Here the question is which of 10 sheets that contain selenium has a minimum direct gap of 0.66 eV, within 0.04 eV. To answer it, I calculate the minimum direct gap with PBE+D3(BJ) in Quantum ESPRESSO, one crystal at a time. From earlier calculations I already know the mean nearest-neighbour distance of each candidate:

\begin{tabular}{lrr}
\hline
candidate & form & mean nearest-neighbour distance (Å) \\
\hline
SnSe2 & parallel, Se over Sn & 2.7285 \\
Bi2Te2Se & 3 layers & 3.0563 \\
Sn4SeS7 & single layer & 2.5957 \\
Bi4TeSe5 & single layer & 2.9131 \\
Al2TeSe & 4 layers & 2.5478 \\
InCuP2Se6 & 2 layers & 2.2797 \\
GeSnSe4 & single layer & 2.6104 \\
Al2SeS & parallel, Se over a hollow & 2.3838 \\
Sb2Te2Se & turned 180°, Te over Sb & 2.9508 \\
InSbSe3 & single layer & 2.7705 \\
\hline
\end{tabular}

Earlier results on sheets that contain selenium link a larger mean nearest-neighbour distance to a smaller minimum direct gap in most cases, and I rely on that when picking candidates.

My first calculation is for Al2SeS, and it gives 2.53 eV. That is too high, so I turn to a crystal with a larger mean nearest-neighbour distance: Sb2Te2Se, whose mean nearest-neighbour distance is 2.9508 Å. It gives 0.44 eV. From the last two results, a straight line suggests a mean nearest-neighbour distance near 2.8911 Å. I take Bi4TeSe5, the nearest of those left at 2.9131 Å, and obtain 1.27 eV. Here the search comes to an end with no crystal found. Everything I have computed, read together with the rule I followed, points to a mean nearest-neighbour distance between 2.9131 Å and 2.9508 Å. None of the candidates I have left untried lies there. The closest value came from Sb2Te2Se, with 0.44 eV.